We search for the share of Si replaced by Sn that brings the band gap of SiO2 (P6_322) to 2.120 eV ± 0.090 eV, using PBEsol in GPAW. Only 0, 25, 50, 75 and 100 % can be used as settings for the runs.

Starting from 25 % gives 3.439 eV. The value is above the target. To see the direction of change, the next run is at 75 %, which gives 2.346 eV. The direction is right, so the search continues further, to 100 %, and obtains 2.110 eV. This meets the target within the tolerance, which ends the search.